We searched for the biaxial strain in the (0001) plane that brought the mean nearest-neighbour distance of MgCd2S3 (P3m1) to 2.494 Å, to within 0.001 Å, using PBEsol calculations in Quantum ESPRESSO. Only a fixed set of settings was available for the simulations: 0, +1.2, +2.4 and +3.6 %.

Starting at +2.4 %, the calculation returned 2.501 Å.
The value so far was too high. Since stretching a crystal usually moves its atoms apart, the next run used +1.2 %, which gave 2.494 Å.
This matched 2.494 Å closely enough, and the search was complete.